Which strain along [110] under uniaxial stress gives TaFeSb (half-Heusler) a volume per atom of 17.484 Å³ within 0.020 Å³? Calculations with PBE in VASP answer this. Only -3, -1.5, 0, +1.5 and +3 % can be used as settings for the runs.

We start at 0 % and obtain 17.582 Å³.

The value so far is too high. Since stretching a crystal usually gives it more volume, the next run uses -1.5 %, which gives 17.480 Å³.

The tolerance is met, and the search concludes.